This study searches for the biaxial strain in the (001) plane that brings the volume per atom of CuAgAu2Sn2 (Cmcm) to 19.019 Å³, to within 0.030 Å³, using r2SCAN calculations in VASP. Only the settings -1.2, 0, +1.2 and +2.4 % were available for the runs.

A first calculation at 0 % returns 19.217 Å³.

At this point the result is too high. It is known that stretching a crystal usually gives it more volume. This points the search toward -1.2 %, where the value is 19.001 Å³.

The value is close enough to the target, and the search ends after two runs.